This problem asks for the strain along a shortest lattice vector under uniaxial stress that brings the electron affinity of BiSbTeSe2 (single layer) to 4.94 eV, within 0.03 eV. Each run is a PBEsol calculation in the unnamed code. A run may be performed at each of the settings 0, +1, +2 and +4 %, but at no other setting.

The initial calculation at 0 % yields 4.77 eV.

The first run, at the extreme setting, gave a value that was too low, which leaves only one direction open. The run at +1 % comes next and yields 4.82 eV.

A linear estimate from the last two results places the target at about +3.4 %. The closest setting available, +4 %, gives 5.00 eV.

The runs at +1 % and +4 % lie on either side of the target. The next run, at +2 %, gives 4.87 eV.

The target of 4.94 eV lies between the results for +2 % and +4 %, which are neighbouring settings, but neither result is within the tolerance. The closer of the two is +4 %, with 5.00 eV. A straight line between the two results reaches the target at about +3.1 %.